The task is to find the biaxial strain in the (001) plane at which ZrN (rock salt) has a volume per atom of 11.783 Å³, to within 0.020 Å³. I use PBEsol in the unnamed plane-wave code for the runs. Calculations can be run at -2.25, -1.5, -0.75 and 0 %, but not at values in between or beyond these.

The first run, at -0.75 %, gives 11.649 Å³. The value so far is too low. Since stretching a crystal usually gives it more volume, I moved to 0 %, which gave 11.791 Å³.

The search is complete after two runs, as the result falls within the tolerance. Between the runs, the value would pass exactly 11.783 Å³ near -0.042 %.